This section searches 12 point defects in crystals that contain cadmium for one with a maximum gap near the Fermi level of 2.135 eV to within 0.070 eV, calculating the maximum gap near the Fermi level of each candidate in turn with PBEsol in GPAW 26.7.0.

Values of the distance to the site's neighbours from earlier calculations are given for each candidate in the table below.

```
candidate	crystal structure	defect	mean distance to neighbours (Å)
ZnCdSe2	P3m1	5.56% Cl	2.68
CdCu2SiSe4	I-4	Ag-doped, cell of 32 atoms	2.56
Al4CdO7	C2/c	12.5% Hg	2.20
Cd4SeS3	P3m1	Cu-doped, cell of 32 atoms	2.32
CdAs2	I4_122	Sb-doped, cell of 24 atoms	2.73
Cd4Te3Se	P-43m	Bi-doped, cell of 32 atoms	2.81
Ga2CdS4	I-4	10% Si	2.17
ZnCdGe2P4	I-4	In-doped, cell of 32 atoms	2.54
CdF2	I4/mmm	6.25% O, −1.2% biaxial strain in the (001) plane	2.28
CdSe	zinc blende	Al-doped, cell of 32 atoms	2.45
Zn3Cd3SeS5	Cm	Li-doped, cell of 24 atoms	2.45
MgZn2CdS4	R3m	Al-doped, cell of 32 atoms	2.32
```

In earlier results for point defects in crystals that contain cadmium, distance to the site's neighbours and maximum gap near the Fermi level mostly move in opposite directions, with a larger distance to the site's neighbours corresponding to a smaller maximum gap near the Fermi level. Candidates are chosen accordingly.

1. The search begins with Cu-doped Cd4SeS3, for which the calculated maximum gap near the Fermi level is 0.700 eV.
2. This is too low, so a crystal with a smaller distance to the site's neighbours is next: Ga2CdS4 with 10% Si, with a distance to the site's neighbours of 2.17 Å. It gives 2.090 eV.

This meets the target within the tolerance, and the search among the crystals ends here.